## Targeting a prescribed in-plane stress of InCuSe2 (P-4m2) via the biaxial strain in the (001) plane

For InCuSe2 (P-4m2), the biaxial strain in the (001) plane required for an in-plane stress of 1.2 GPa within 0.1 GPa is located by successive PBEsol runs in VASP 6.6.1. Calculations are available only at the following settings: -2, -1, +1 and +2 %.

At -1 %, the initial calculation yields -0.7 GPa.
The result so far is too low. Given that more stretching needs more tensile stress, +2 % is chosen next and yields 1.2 GPa.
This agrees with the target within the tolerance. The search ends after two runs.